## Finding a target refractive index among crystals that contain strontium

Among 8 crystals that contain strontium, one is sought whose refractive index lies within 0.020 of 1.959. Candidates are calculated one after the other, using AM05 in VASP 6.6.1. All calculations start from structures that had been relaxed with r2SCAN. Earlier calculations give the band gap of each candidate. They are listed below.

| candidate | structure | band gap (eV) |
|---|---|---|
| SrO2 | Cmcm | 2.6 |
| Sr2Li2SeSF2 | P4mm | 3.3 |
| BaSrO2 | P4/mmm | 2.2 |
| Sr2Cu2SeSF2 | P4mm | 1.4 |
| SrSnO3 | Imma | 1.9 |
| BaSr3O4 | Pm-3m | 2.5 |
| Ba3SrO4 | Pm-3m | 2.1 |
| SrCaTi2O6 | I-42m | 2.1 |

For crystals that contain strontium, the refractive index mostly falls as the band gap rises. Earlier results show this. The choice of the next candidate follows it. The first run is for Sr2Cu2SeSF2. Its refractive index is 2.401. Above the target. The search turns to BaSr3O4, whose band gap is 2.5 eV, a larger value. Its result is 1.986. A straight line through the last two results puts the target at a band gap of about 2.6 eV. Of the candidates left, SrO2 comes nearest, with 2.6 eV. It gives 1.678. This search ends with no crystal found. It used three runs. The wanted band gap is expected between 2.5 eV and 2.6 eV, based on the results and the search rule. The candidates not yet computed all fall outside that range. The best result is 1.986, obtained for BaSr3O4.